**Locating the biaxial strain in the (111) plane at which Li2O (antifluorite) attains a given minimum direct gap**

We seek the biaxial strain in the (111) plane at which the minimum direct gap of Li2O (antifluorite) equals 6.04 eV to within 0.02 eV. The calculations use r2SCAN as implemented in Quantum ESPRESSO 7.5. Runs are limited to -2, -1, 0, +1 and +2 %, and no intermediate settings are available.

The initial calculation at 0 % yields 6.21 eV. The value exceeds the target. Since one run alone does not indicate the direction, we try -2 % next and obtain 6.35 eV. From the last two runs, a linear estimate puts the target at roughly +2.4 %. The run at +2 %, the nearest available setting, gives 5.90 eV. A straight line through the last two runs reaches the target at about +0.8 %. The nearest available setting is +1 %, which gives 6.05 eV. The deviation from the target is now within the tolerance. In all, four runs were made.